### Search over biaxial strain in the (0001) plane for a target in-plane stress of ZrTa4C5 (R-3m)

For ZrTa4C5 (R-3m), the biaxial strain in the (0001) plane is sought at which the in-plane stress equals -6.5 GPa to within 1.0 GPa. The runs were made in UPET 0.3.1 with PET-OMAD-S. Calculations can be carried out only at the following settings: -3, -1.5, +1.5 and +3 %.

A first run was made at +1.5 %, giving 6.7 GPa.

The value obtained so far is too high. Since more stretching needs more tensile stress, the next run is made with -1.5 %, which gives -7.1 GPa.

The result lies within the tolerance of the target, and no further runs are made. In total, two runs were required.

The setting that would give exactly -6.5 GPa is estimated at about -1.37 % by interpolation between the runs.